At which biaxial strain in the (0001) plane does the Young's modulus of ScAlN2 (P3m1) reach 165.52 GPa, within 3.00 GPa? Calculations with PBEsol in Quantum ESPRESSO 7.5 answer this. The accessible settings are limited to 0, +0.8, +1.6 and +2.4 %.

First run: +0.8 %, with 156.77 GPa. Too low, with no direction known from one run. A second run at 0 % gives 165.95 GPa. This meets the target within the tolerance, and no further runs are needed.